This search looks among 10 crystals that contain barium for one with an effective electron mass of 0.34 mₑ, within 0.01 mₑ. Candidates are calculated one by one with PBEsol in VASP 6.6.1. Earlier calculations give the band gap of each candidate. The table lists these values.

```
candidate             structure  band gap (eV)
BaZr2PbO6                    Pm           3.32
Ba3Hf2TiO9                P-3m1           2.59
Ba2IBrF2                 P2_1/m           4.01
BaAuTeF                  P4/nmm           0.62
BaSr3Mg2P3Cl3                Cm           0.48
BaLi2MgP2O8               P-3m1           4.97
Ba2CuAgO3                    Cm           1.59
K3BaSe2Br                P4/mmm           1.01
BaNaF3         cubic perovskite           6.09
Ba3Te2Se                  P-6m2           1.66
```

We choose candidates using a trend in earlier results for crystals that contain barium. In these, the effective electron mass is mostly larger when the band gap is larger.

We start with Ba2CuAgO3, which gives 0.77 mₑ.

The result is above the target. The next choice is BaSr3Mg2P3Cl3, with a smaller band gap of 0.48 eV. It gives 0.29 mₑ.

The last two results, on a straight line, put the target near 0.60 eV in band gap. The nearest remaining candidate, BaAuTeF (0.62 eV), gives 0.35 mₑ.

The value fits the target within the tolerance. The search ends after three runs.